Among 8 crystals of space group P-3m1 that contain selenium, we want one with a minimum direct gap of 2.156 eV, accepting a deviation of up to 0.100 eV. The candidates are run one by one with HSE06+D3(BJ) in VASP 6.6.1. Before these calculations, the structures had already been relaxed with r2SCAN+D3(BJ).

The candidates and their known mean atomic mass are listed in the table.

| candidate | mean atomic mass (u) |
|---|---|
| In2TeSe | 109.1 |
| Ga2TeSe | 86.5 |
| GeSn3Se8 | 88.4 |
| ZrSn3Se8 | 89.9 |
| Al2TeSe | 65.1 |
| Mg2In2Te2Se3 | 85.6 |
| BeSe | 44.0 |
| BSe | 44.9 |

Earlier results for crystals of space group P-3m1 that contain selenium show that those with a higher mean atomic mass mostly have a smaller minimum direct gap. We use this to guide the choice of candidates.

For the first candidate, BSe, the result is 3.998 eV. The target lies lower, so we went to a crystal with a higher mean atomic mass: Al2TeSe, at 65.1 u, which gives 2.194 eV. With this value inside the tolerance, the search is complete and this crystal is the answer.